**Screening crystals that contain nitrogen by transverse speed of sound**

Goal: find, among 9 crystals that contain nitrogen, a crystal whose transverse speed of sound is within 0.1 km/s of 4.6 km/s. The transverse speed of sound of each candidate is calculated separately with PBEsol in CP2K.

Known values of mean atomic mass for all candidates:

| candidate | mean atomic mass (u) |
|---|---|
| ScIn3N4 (Pm-3m) | 55.7 |
| Al2GaN3 (P3m1) | 27.6 |
| InBiN2 (P4/mmm) | 88.0 |
| Hf2SN2 (P6_3/mmc) | 83.4 |
| InAlN2 (P4/mmm) | 42.5 |
| Hf2Nb2PC2N (I4/mmm) | 76.5 |
| CaTaNO2 (P4/mmm) | 53.4 |
| WMoN2 (P3m1) | 77.0 |
| ScAlN2 (P4/mmm) | 25.0 |

The search draws on a trend seen earlier for crystals that contain nitrogen: a higher mean atomic mass mostly comes with a lower transverse speed of sound.

1. Candidate 1, InBiN2, yields 2.8 km/s.
2. That is too low, so a crystal with a lower mean atomic mass comes next: CaTaNO2, with a mean atomic mass of 53.4 u. It gives 4.2 km/s.
3. A straight line through the last two results puts the target at a mean atomic mass of about 43.5 u. Of the remaining crystals, InAlN2 comes nearest (42.5 u) and gives 4.6 km/s.

This crystal fits the requirement within the tolerance, which completes the search after three runs.